Using SIESTA and LDA, a series of runs was performed on ScB2 (P6/mmm) to locate the pressure at which its lattice parameter a equals 3.0978 Å within 0.0040 Å. Results can be obtained at 0, 5, 10, 15 and 20 GPa, but not at intermediate or further settings.

The first run, at 0 GPa, gives 3.1076 Å. So far the value is too high. It is known that pressure usually shortens the lattice parameters. The search therefore continues with 10 GPa, and the result is 3.0674 Å. The results at 0 GPa and 10 GPa lie on either side of the target. A calculation at the intermediate setting 5 GPa yields 3.0864 Å. The search ends without a setting that satisfies the tolerance. The target, 3.0978 Å, falls between the results for the adjacent settings 0 GPa and 5 GPa. Of these, 0 GPa comes closest, giving 3.1076 Å. Interpolating linearly, the target would be reached at approximately 2.3 GPa.